The target is a band gap of 1.5 eV, with a tolerance of 0.1 eV, and the candidates are 11 crystals of space group Cc. Their band gap is calculated one by one with rev-vdW-DF2 in VASP. Before these calculations, the structures were relaxed with a different method, PBEsol.

The mean atomic mass of every candidate is already known and is listed in the following table.

```
candidate  mean atomic mass (u)
TiSiN2O                   23.99
Cu2GeTe3                  97.09
Ga2S3                     47.13
Al2S3                     30.03
ZrSiN2O                   32.66
SiSnN2O                   38.16
In2S3                     65.16
SiGeN2O                   28.95
VMnPN                     37.72
HfSiN2O                   50.12
Cu2GeSe3                  72.77
```

Among crystals of space group Cc, earlier results show that those with a higher mean atomic mass mostly have a smaller band gap. This trend guided the choice of candidates.

The first calculation is made for Cu2GeSe3 and gives 0.0 eV. As this is below the target, the next candidate is HfSiN2O, whose mean atomic mass of 50.12 u is lower. Its calculation yields 3.5 eV. The last two results define a straight line that reaches the target at a mean atomic mass of about 63.06 u. Of the candidates not yet calculated, In2S3 (65.16 u) is closest, and its result is 1.5 eV. This value meets the target within the tolerance, so this crystal is the one being looked for.